For GaN (zinc blende), we look for the biaxial strain in the (110) plane that brings the mean nearest-neighbour distance to 1.9422 Å, within 0.0020 Å. The runs are done with PBEsol+D3(BJ) in GPAW. Runs can only be done at -3, -2, -1 and 0 %. Nothing in between is available.

The first run, at 0 %, gives 1.9643 Å. We know that stretching a crystal usually moves its atoms apart. With the value so far too high, the next setting to try is −2 %. It gives 1.9422 Å. That is close enough to the target of 1.9422 Å, so the search stops here after two runs.